Matching a target density within crystals of space group R-3m that contain nitrogen

Among 13 crystals of space group R-3m that contain nitrogen, you look for a density of 6.295 g/cm³, with a tolerance of 0.200 g/cm³. The calculations run one by one in VASP with PBE+D3(BJ). The table gives the mean atomic mass, already known, for every candidate.

| candidate | mean atomic mass (u) |
|---|---|
| ZrNCl | 47 |
| ZrBrN | 62 |
| Mo2N | 69 |
| HfNCl | 76 |
| Ca2N | 31 |
| Ba2N | 96 |
| Zn2N | 48 |
| Si3Ge3N8 | 30 |
| HfIN | 106 |
| HfBrN | 91 |
| Sr2N | 63 |
| ZrIN | 77 |
| LiZr4N4Cl4 | 44 |

Among crystals of space group R-3m that contain nitrogen, those with a higher mean atomic mass mostly have a higher density in earlier results, and this guides our choice.

Ca2N comes first, with a density of 2.266 g/cm³. The value is too low. Next is ZrIN, whose mean atomic mass of 77 u is higher, and the result is 6.227 g/cm³. The value is close enough to 6.295 g/cm³, so this crystal is the answer.